We search for the pressure that gives GaInCu2O4 (C2/m) a maximum zone-centre phonon frequency without LO shift of 703.1 cm⁻¹ within 3.0 cm⁻¹. The maximum zone-centre phonon frequency without LO shift is calculated with r2SCAN in the unnamed code. Only the settings 0, 2.5, 5 and 7.5 GPa are available for calculation.

A first calculation at 7.5 GPa gives 736.6 cm⁻¹. A value that is too high at the end of the range leaves only one direction open. This was the case for the first run. The next run used 2.5 GPa. The calculation gave 711.1 cm⁻¹.

A linear estimate from the last two runs places the target near 0.9 GPa. The run at 0 GPa, the nearest available setting, gives 697.3 cm⁻¹. Between 0 GPa and 2.5 GPa there is no further setting to try. The results for these two settings enclose the target of 703.1 cm⁻¹. Neither is close enough to it. The best available choice is 0 GPa, which gives 697.3 cm⁻¹. A linear estimate puts the target at about 1.1 GPa.